### Locating a chosen density among crystals that contain silicon

Which of 10 crystals that contain silicon has a density of 5.1 g/cm³, within 0.2 g/cm³? To find out, the density is calculated with PBE in VASP for one candidate at a time. Already available for all candidates is the mean atomic mass, listed in the following table.

| candidate | structure | mean atomic mass (u) |
|---|---|---|
| Ti3Pt3SiGe2 | C222_1 | 100 |
| SnGeSiC | R3m | 58 |
| TiSiO4 | R-3m | 23 |
| Si3C | Fmm2 | 24 |
| Si2GePb5 | Cm | 146 |
| Si2GeSnO8 | R3m | 31 |
| Sc3GaSi | Pm-3m | 47 |
| Co2PtSi6 | Immm | 53 |
| Si16Ge2SnPb | Pm | 46 |
| VNiSi | P-62m | 46 |

Previous results for crystals that contain silicon indicate that a higher mean atomic mass mostly comes with a higher density. Candidates are chosen with this in mind.

1. The first candidate is TiSiO4, whose density comes out at 1.9 g/cm³.
2. This is too low, so a crystal with a higher mean atomic mass comes next: SnGeSiC, with 58 u. It gives 5.1 g/cm³.

Here the target of 5.1 g/cm³ is met, and the crystal in question has been found after two runs.